Using rev-vdW-DF2 in VASP, we determined the pressure required for the density of SiGe8C7 (P3m1) to equal 5.316 g/cm³ within 0.008 g/cm³. Runs are available at 0, 0.5, 1, 1.5 and 2 GPa and at no other settings.

The first run was performed at 0 GPa and gave 5.224 g/cm³.

It is known that pressure raises the density. With the current value too low, the search moved to 0.5 GPa, where the result was 5.268 g/cm³.

From a linear estimate through the last two runs, the target should be reached at roughly 1.05 GPa. At 1 GPa, the closest accessible setting, the value was 5.311 g/cm³.

With this value inside the tolerance, the search was concluded.